For WMo2S6 (single layer), we search for the biaxial strain in its plane that gives a minimum direct gap of 1.363 eV, within 0.040 eV, using PBE as implemented in GPAW. We compute this quantity only at 0, +1.2, +2.4 and +3.6 %.

Starting at 0 %, we obtain a value of 1.599 eV. Because the first run sits at an extreme setting and its value exceeds the target, every remaining candidate lies on one side. The next run uses +2.4 % and yields 1.085 eV. From a linear estimate, the target lies at about +1.1 %. The nearest setting we can use is +1.2 %, and it yields 1.337 eV. This run satisfies the tolerance and completes the search.